**Tuning the band gap of BiSbS3 (single layer) by biaxial strain in its plane**

Goal: find the biaxial strain in its plane that brings the band gap of BiSbS3 (single layer) to 0.92 eV within 0.01 eV, using PBE calculations in VASP 6.6.1. I can run the calculation at -1.6, -0.8, 0, +0.8 and +1.6 % and at no other setting.

A first calculation at 0 % yields 0.85 eV. That is too low, and one run does not tell me which direction to go, so I tried +1.6 % next. It gives 0.71 eV. From the last two runs, a linear estimate points to about -0.80 %, so I chose -0.8 % as the nearest available setting. It gives 0.92 eV. The result is within tolerance of the target, so no further runs are needed. Total: three runs.

The table below lists every run described above, in the order I made them.

```
strain (%)  band gap (eV)
0                    0.85
1.6                  0.71
-0.8                 0.92
```